Matching a required change in volume per atom within point defects in crystals that contain arsenic

A change in volume per atom of 0.430 %, to within 0.100 %, is sought among 11 point defects in crystals that contain arsenic. One candidate at a time is calculated with GFN1-xTB in tblite.

The table below lists the candidates together with their distance to the site's neighbours, as obtained in earlier calculations.

| candidate | crystal structure | defect | mean distance to neighbours (Å) |
|---|---|---|---|
| GaAl3As4 | R3m | 16.7% Si | 2.375 |
| Al4Ga2As5P | P3m1 | Te-doped, cell of 36 atoms | 2.637 |
| AlGa3As3P | Cm | Zn-doped, cell of 32 atoms | 2.543 |
| Ga2InAsP2 | I-4m2 | S-doped, cell of 30 atoms | 2.485 |
| Al5Ga2As7 | C2 | Si-doped, cell of 28 atoms | 2.359 |
| AlGa3AsP3 | Amm2 | Pb-doped, cell of 32 atoms | 2.765 |
| AlGa4As5 | I-4 | Sn-doped, cell of 40 atoms | 2.695 |
| Al2GaAs2P | P3m1 | Te-doped, cell of 24 atoms | 2.620 |
| Al3As2P | I-4m2 | Ga-doped, cell of 30 atoms | 2.488 |
| Al2GaAs3 | P3m1 | S-doped, cell of 24 atoms | 2.485 |
| Al3In2As3P2 | R3m | Te-doped, cell of 30 atoms | 2.615 |

For point defects in crystals that contain arsenic, a larger change in volume per atom has mostly been found together with a larger distance to the site's neighbours in earlier results, and candidates are chosen on this basis.

For S-doped Al2GaAs3, the first candidate, a change in volume per atom of 1.556 % is calculated. Too high a value calls for a smaller distance to the site's neighbours, and Si-doped Al5Ga2As7, with 2.359 Å, is calculated next, yielding 0.206 %. A straight line through the last two results puts the target at a distance to the site's neighbours of about 2.380 Å. Of the candidates left, GaAl3As4 with 16.7% Si comes nearest, at 2.375 Å. It gives 0.333 %. This crystal is accordingly taken as the one that was looked for, and no further crystals are examined.